I wanted to find, among 12 crystals that contain germanium, one with a band gap of 1.5 eV give or take 0.2 eV. Each candidate was calculated in turn with PBE+D3(BJ) in VASP 6.6.1. I took the crystal structures from an earlier relaxation with PBE and did not relax them again.

Here are the candidates with their known mean atomic mass:

```
candidate   structure  mean atomic mass (u)
SiGeO4           Ima2                 27.45
GePbC2          P-4m2                 75.96
GeSnO4         P2_1/c                 42.56
ZnCdSiGeO6         R3                 37.45
Zn2GeSnO6          R3                 41.81
SnGeSiC           R3m                 57.86
Ge3P4          P6_3/m                 48.83
Ca2CdGe          Fmmm                 66.30
MgGeBiP           R3m                 84.22
MgGeAs2         I-42d                 61.69
SrCaGe           Pnma                 66.78
SiGeO4           P2_1                 27.45
```

I chose the next candidate using a trend from earlier results: for crystals that contain germanium, a higher mean atomic mass mostly means a smaller band gap. I began with SnGeSiC. Its band gap comes out at 0.0 eV. To bring the value up, ZnCdSiGeO6 is chosen for its lower mean atomic mass (37.45 u). Result: 2.2 eV. Fitting a straight line to the last two results, the target should be at a mean atomic mass of roughly 43.94 u. The closest remaining candidate is GeSnO4 (42.56 u), which gives 0.8 eV. The straight line through the last two points hits the target around a mean atomic mass of 40.01 u. Zn2GeSnO6 is closest among the rest, with 41.81 u, and gives 1.6 eV. This is the one, and the search ends here.